### Finding a crystal with a chosen minimum optical phonon frequency among crystals with the spinel structure

Which of 12 crystals with the spinel structure has a minimum optical phonon frequency of 53.1 cm⁻¹, within 5.0 cm⁻¹? We calculate the minimum optical phonon frequency for one candidate at a time, using MACE-MPA-0 in MACE.

For every candidate, the mean nearest-neighbour distance is already known from earlier calculations. Here they are.

```
candidate  mean nearest-neighbour distance (Å)
SiSn2N4                                  1.931
MgIn2O4                                  2.093
FeRh2O4                                  2.039
Ti2CoO4                                  2.004
CrIn2O4                                  2.143
Ga2CdO4                                  2.055
Cr2FeTe4                                 2.646
Y2CdSe4                                  2.766
Al2CoO4                                  1.943
Mg2SiO4                                  1.801
ZnCo2Se4                                 2.418
Y2MgSe4                                  2.703
```

We can make use of earlier results for crystals with the spinel structure. In those, the mean nearest-neighbour distance and the minimum optical phonon frequency mostly move in opposite directions, so a larger mean nearest-neighbour distance points to a lower minimum optical phonon frequency.

Our first calculation is for Cr2FeTe4. The minimum optical phonon frequency is 61.4 cm⁻¹.

That is too high, so next we pick a crystal with a larger mean nearest-neighbour distance: Y2MgSe4, at 2.703 Å. It gives 49.5 cm⁻¹.

This is within the tolerance of the target, so this crystal is the one we were looking for.